### Bulk modulus across crystals with the rock-salt structure: a screening study

Which of the 9 crystals with the rock-salt structure reaches a bulk modulus of 338 GPa, within 10 GPa? To answer this, PBEsol calculations in the unnamed plane-wave code are run for one candidate at a time.

Listed below is the volume per atom of every candidate, as obtained in earlier calculations.

```
candidate,volume per atom (Å³)
LaN,18.1
ScAs,19.8
TaC,10.9
LuN,13.0
LaTe,32.7
ZrN,11.8
NbN,10.5
YAs,23.7
LaSe,27.3
```

Among crystals with the rock-salt structure, a larger volume per atom has mostly gone with a lower bulk modulus in earlier results. The choice of candidates follows this trend.

Starting with ZrN, the calculation gives 269 GPa.

With the result too low, NbN is chosen for its smaller volume per atom of 10.5 Å³. It yields 333 GPa.

That value lies close enough to 338 GPa, and this crystal ends the search after two runs.